**Picking a crystal by its volume per atom: a look at crystals that contain tellurium**

Out of 11 crystals that contain tellurium, which one comes to a volume per atom of 23.966 Å³, within 0.400 Å³? We check the candidates one after another with TPSS in VASP. To guide the search, the mean atomic mass of each candidate is listed below:

```
candidate	mean atomic mass (u)
PbTe (zinc blende)	167.4
FeTe2 (Pnnm)	103.7
Zn4TeSe3 (P-43m)	78.3
InAuTeSe (P3m1)	129.6
CdPbTe2 (R-3m)	143.7
Hg3TeSeS (P3m1)	140.1
Li2Te (antifluorite)	47.2
Zn2TeS (R3m)	72.6
In2TeS2 (I4_1md)	84.3
Cd3TeSeS (P3m1)	96.0
Pb6TeSe2S3 (P4/mmm)	135.4
```

Among crystals that contain tellurium, a higher mean atomic mass has mostly gone together with a larger volume per atom in earlier results. That helps decide which candidate to try. First up is InAuTeSe, and its volume per atom is 31.490 Å³. That is too high, so the next pick has a lower mean atomic mass: Cd3TeSeS, at 96.0 u. It gives 30.463 Å³. The value lies above the target. A crystal with a lower mean atomic mass should help, so Zn2TeS (72.6 u) is next, giving 24.046 Å³. This crystal fits the target of 23.966 Å³, and the search ends here.